We need the pressure that brings the mean nearest-neighbour distance of ScTaPb2O6 (P4/mmm) to 2.120 Å, within 0.001 Å. Runs are made with r2SCAN in VASP 6.6.1. We can run at 0, 2, 4 and 8 GPa and at no other setting.

At 0 GPa, the first calculation gives 2.145 Å.

Current result: too high. From physics, pressure usually brings the atoms closer together. So the search moves to 2 GPa. Result: 2.138 Å.

A linear estimate puts the target near 7.1 GPa. The run at 8 GPa, the nearest available, gives 2.120 Å.

The result is close enough to 2.120 Å. The search ends here, after three runs.